For In2CuPS2 (I-4m2), we seek the pressure at which the mean nearest-neighbour distance equals 2.3506 Å within 0.0030 Å, using PBEsol calculations in VASP. For reference, the available settings are 0, 1.5, 3, 4.5 and 6 GPa, and no others.

At 0 GPa, the first calculation yields 2.4076 Å. A value that is too high calls for a change of setting, and pressure usually brings the atoms closer together. The next choice is 1.5 GPa, with a result of 2.3912 Å. The target is still ahead in the same direction. A run at 3 GPa gives 2.3763 Å. The last two points define a straight line that meets the target at about 5.6 GPa. At 6 GPa, the closest available setting, the value is 2.3502 Å. With this, the target of 2.3506 Å is reached within the tolerance, and no further runs are needed.